We sought the biaxial strain in the (010) plane at which the mean nearest-neighbour distance of Si3Ge5 (Pm) reaches 2.410 Å, within 0.002 Å, using Tersoff calculations in LAMMPS. Runs can be carried out only at -1, 0, +1 and +2 %, with no intermediate settings.

A first calculation at 0 % gives a value of 2.399 Å. So far the value is too low. It is known that stretching a crystal usually moves its atoms apart, and the search therefore continues with +1 %, for which we obtain 2.411 Å. This value is within the tolerance, so the search ends after two runs.